The aim is to find, among 10 films with (0001) faces, a crystal with a surface energy of 1.529 J/m² within 0.070 J/m². Candidates are calculated one after another with PET-OMAD-S in UPET.

Earlier calculations give the mean nearest-neighbour distance for every candidate, as shown in the table.

| candidate | crystal structure | film | mean nearest-neighbour distance (Å) |
|---|---|---|---|
| SiO2(0001) | P3_121 | 10.9 Å | 1.60 |
| Pd(0001) | hcp | 4.6 Å | 2.72 |
| NbSi2(0001) | P6_422 | 6.6 Å | 2.55 |
| Ga2InAu2(0001) | P6_3/mmc | 6.6 Å | 2.59 |
| Ti3Ga(0001) | P6_3/mmc | 20.7 Å | 2.75 |
| SrIn3(0001) | P6_3/mmc | 7.5 Å | 3.20 |
| RbMo3Te3(0001) | P6_3/m | 6.9 Å | 2.80 |
| B(0001) | R-3m | 12.5 Å | 1.71 |
| WSn2(0001) | P6_222 | 7.5 Å | 2.81 |
| AlCoO3(0001) | R-3 | 8.6 Å | 1.83 |

Within films with (0001) faces, those with a larger mean nearest-neighbour distance have mostly shown a lower surface energy in earlier results, and this guides the search. The search begins with SiO2(0001). Its surface energy is 2.345 J/m². Too high. A larger mean nearest-neighbour distance should help, so AlCoO3(0001) (1.83 Å) comes next and yields 1.557 J/m². The result is close enough to 1.529 J/m², so this crystal is the one the search was looking for.